# Mg (fcc): work function against thickness of a film with (001) faces

Aim: find the thickness of a film with (001) faces at which Mg (fcc) has a work function of 3.701 eV, within 0.010 eV, using PBEsol in GPAW. The structures were relaxed beforehand with PBE, a different method. Calculations can be done at 6.8, 11.3, 15.8 and 20.3 Å and at no other settings.

Starting at 6.8 Å gives 3.445 eV.

The opening run took the outermost setting and fell short of the target. This leaves a single direction open. Moving to 15.8 Å gives 3.669 eV.

Still short of the target, the search goes further to 20.3 Å: 3.695 eV.

The result is within tolerance, which ends the search after three runs.